Which of the crystals of space group I-4m2 that contain sulfur has the elastic constant C13 we are after

Here is the search for an elastic constant C13 of 57.04 GPa, within 0.40 GPa, among 11 crystals of space group I-4m2 that contain sulfur. Each candidate was calculated in turn with PBEsol in the unnamed plane-wave code.

From calculations done before, the volume per atom of each candidate is as follows:

<table>
<tr><th>candidate</th><th>volume per atom (Å³)</th></tr>
<tr><td>Mg2Zn3SeS4</td><td>21.101</td></tr>
<tr><td>Zn5Se2S3</td><td>20.427</td></tr>
<tr><td>Zn3Cd2SeS4</td><td>21.852</td></tr>
<tr><td>Cd5Se2S3</td><td>26.017</td></tr>
<tr><td>Al2CuAsS2</td><td>19.557</td></tr>
<tr><td>Cd5S4O</td><td>22.613</td></tr>
<tr><td>Zn3Be2SeS4</td><td>17.679</td></tr>
<tr><td>MgZn4S5</td><td>19.845</td></tr>
<tr><td>MgHg4S5</td><td>24.752</td></tr>
<tr><td>ZrHfSi2S8</td><td>20.616</td></tr>
<tr><td>ZnHg4S5</td><td>24.006</td></tr>
</table>

To choose, I relied on what earlier results show for crystals of space group I-4m2 that contain sulfur: where the volume per atom is larger, the elastic constant C13 is mostly lower.

1. Starting with Zn3Cd2SeS4, I got an elastic constant C13 of 59.00 GPa.
2. To bring the value down, I chose Cd5S4O, with a larger volume per atom of 22.613 Å³, and it gave 61.26 GPa.
3. Against the rule of thumb, Cd5S4O took the result further from the target, which shows that the volume per atom isn't all that matters. Since the result was too high, I moved to a crystal with a larger volume per atom, ZnHg4S5 (24.006 Å³), and got 57.26 GPa.

That matches the target of 57.04 GPa, so the search among the crystals ended here after three runs.